# Searching over the pressure for a wanted lattice parameter c of NaZnSb (P4/nmm)

Here we search for the pressure that gives NaZnSb (P4/nmm) a lattice parameter c of 7.41 Å, to within 0.01 Å. The calculations are done with optB86b-vdW, using VASP 6.6.1. To answer this, we work with a short list of settings: 0, 1, 2 and 3 GPa. No other settings can be used for the runs.

To start, we run the calculation at 1 GPa. It gives 7.32 Å. Let us use what we know from physics. The current value is too low, and pressure usually shortens the lattice parameters. That points us toward 0 GPa, and the calculation gives 7.41 Å. That result lies within the tolerance, and we can stop here. The search took two runs.